**Selection of a crystal by effective electron mass from crystals that contain indium**

Among 8 crystals that contain indium, the search looks for an effective electron mass of 0.387 mₑ, allowing 0.010 mₑ. Each candidate is calculated separately with PBE in SIESTA 5.4.2.

Known values of the band gap, from previous calculations, for all candidates:

| candidate | band gap (eV) |
|---|---|
| ScInSi2O7 (C2/m) | 3.201 |
| GaInBN3 (Cm) | 1.315 |
| Cs4In3TlI8 (P-3m1) | 2.523 |
| Cs4InTl3I8 (P-3m1) | 2.668 |
| Sc4Al2InN7 (Cm) | 0.942 |
| Li3GaIn2O6 (C2/m) | 2.360 |
| ScGa2In3N6 (Cm) | 0.716 |
| AlGa3InN5 (Cm) | 1.349 |

For crystals that contain indium, earlier results link a larger band gap to a larger effective electron mass in most cases. Candidates are chosen with this in mind.

The calculation for ScGa2In3N6 comes first and yields 0.123 mₑ. The value is too low. The candidate Li3GaIn2O6 has a larger band gap, 2.360 eV, and its result is 0.326 mₑ. A straight line through the last two results puts the target at a band gap of about 2.854 eV. Of the remaining candidates, Cs4InTl3I8 comes nearest (2.668 eV) and gives 0.388 mₑ. The crystal meets the criterion, so no further candidate is needed. Total: three runs.